**Finding a crystal with a set bulk modulus among crystals that contain indium**

This search runs through 9 crystals that contain indium one by one. It stops at a bulk modulus of 55.06 GPa, within 0.60 GPa. All calculations use revPBE+D3(BJ) in SIESTA 5.4.2. The table lists the volume per atom for each candidate. The values come from earlier calculations.

| candidate | structure | volume per atom (Å³) |
|---|---|---|
| In3SbAsP | Imm2 | 29.5 |
| InSb | zinc blende | 35.0 |
| In2AsP | P-4m2 | 27.0 |
| InAs | zinc blende | 28.6 |
| InP | zinc blende | 25.6 |
| In4SbP3 | P-43m | 27.7 |
| In4Sb3P | P-43m | 32.4 |
| In2SbP | P-4m2 | 30.0 |
| In3SbP2 | P3m1 | 28.5 |

The choice is guided by earlier results for crystals that contain indium. There, a larger volume per atom usually means a lower bulk modulus. The search starts with In3SbP2. The result is 55.95 GPa. The result exceeds the target. So the search moves to a larger volume per atom, picking InAs (28.6 Å³). The result is 57.65 GPa. InAs breaks the rule of thumb. Its result lies further from the target. So the volume per atom is not all that counts. We're above the target, so we pick In2SbP, whose volume per atom of 30.0 Å³ is larger. That gives 53.49 GPa. A straight line through the last two results points to a volume per atom of roughly 29.5 Å³. Among those left, In3SbAsP is nearest with 29.5 Å³. Its result is 54.81 GPa. This is the crystal sought. The search ends after four runs.